# A survey of crystals of space group P1 for a chosen band gap

Our goal is a band gap of 5.031 eV, within 0.200 eV, and the candidates are 10 crystals of space group P1. Each is calculated separately with r2SCAN using VASP. From earlier calculations, we know the formation energy of each candidate. The values are collected in the table below.

```
candidate      formation energy (eV/atom)
Cd4Si3GeAs4P4                       -0.22
Al4Cu4TeSe3S4                       -0.81
In2CdSeS3                           -0.76
ZnCd6HgSe8                          -0.69
Li8Se3SO16                          -1.73
Li8SeS3O16                          -1.98
Rb4B4Se9S3                          -0.72
Mg3ZnCl8                            -1.88
Zr3Hf3O2                            -1.53
Sc2TaNbO8                           -3.42
```

The choice of candidates is guided by what earlier results show for crystals of space group P1, namely that those with a higher formation energy mostly have a smaller band gap.

For the first candidate, Mg3ZnCl8, the band gap is found to be 5.611 eV. Because the last value is too high, the next candidate should have a higher formation energy. Zr3Hf3O2, at -1.53 eV/atom, is chosen and yields 0.000 eV. The linear estimate based on the two most recent results is a formation energy of about -1.84 eV/atom. Li8Se3SO16 comes closest among the remaining crystals, at -1.73 eV/atom, and gives 5.083 eV. Because this result meets the target of 5.031 eV within the tolerance, this crystal is the one the search was after.